This search looks for the biaxial strain in the (001) plane that brings the mean nearest-neighbour distance of LaH2 (fluorite) to 2.425 Å within 0.001 Å. All runs use PBEsol in the unnamed code. We can run the calculations at 0, +1, +2 and +3 %, and at no other settings.

Starting at 0 %, the calculation gives 2.423 Å. The value so far is too low. Because stretching a crystal usually moves its atoms apart, the next run uses +2 %, which gives 2.436 Å. Next, +1 % is chosen because it lies between 0 % and +2 %, whose results enclose the target. It gives 2.429 Å. Neither 0 % nor +1 % is close enough, although these neighbouring settings give results on either side of 2.425 Å. Of the two, 0 % is closer, at 2.423 Å. A linear estimate between them reaches the target at roughly +0.3 %.

All of the runs mentioned above appear in the following table, in the order they were carried out.

```
strain (%)  mean nearest-neighbour distance (Å)
0                                         2.423
2                                         2.436
1                                         2.429
```